# Finding the pressure at which Ta (bcc) reaches a given linear thermal expansion coefficient at 300 K

Consider Ta (bcc). Calculations with PBEsol in VASP 6.6.1 are used to find the pressure at which its linear thermal expansion coefficient at 300 K equals 5.85 ×10⁻⁶/K, to within 0.08 ×10⁻⁶/K. We are restricted to the settings 0, 4, 8, 12 and 16 GPa, and no other runs can be performed.

A first calculation at 0 GPa yields 6.79 ×10⁻⁶/K. With the first setting taken from one end of the range, the value it gives is too high, and so the search can only continue in one direction. Moving on to 4 GPa, we obtain 6.25 ×10⁻⁶/K. Drawing a straight line through the last two results, we expect the target near 7.0 GPa. We therefore run at 8 GPa, the closest setting available, and obtain 5.80 ×10⁻⁶/K. The result lies within the tolerance, and the search for 5.85 ×10⁻⁶/K is complete after three runs.